This search looks for the biaxial strain in the (001) plane that gives LiCrS2 (C2/m) a band gap of 2.061 eV. The tolerance is 0.009 eV. Each run uses HSE06 in VASP. The crystal structures were relaxed beforehand with PBEsol. Settings are fixed in advance. They are -1.6, -0.8, 0, +0.8 and +1.6 %, and runs are possible at these only.

The first run is at +0.8 %. It gives 2.151 eV.
Too high so far. To find the direction, the next run is at +1.6 %. The result is 2.185 eV.
The last two runs define a straight line. It meets the target near -1.32 %. The run is made at -1.6 %, the nearest setting, and gives 2.013 eV.
A linear estimate from the last two runs points to about -0.71 %. The closest setting that can be used is -0.8 %. The result there is 2.066 eV.
This is within the tolerance. The search ends.

Below is the full list of runs. The rows follow the order of the calculations.

| strain (%) | band gap (eV) |
|---|---|
| 0.8 | 2.151 |
| 1.6 | 2.185 |
| -1.6 | 2.013 |
| -0.8 | 2.066 |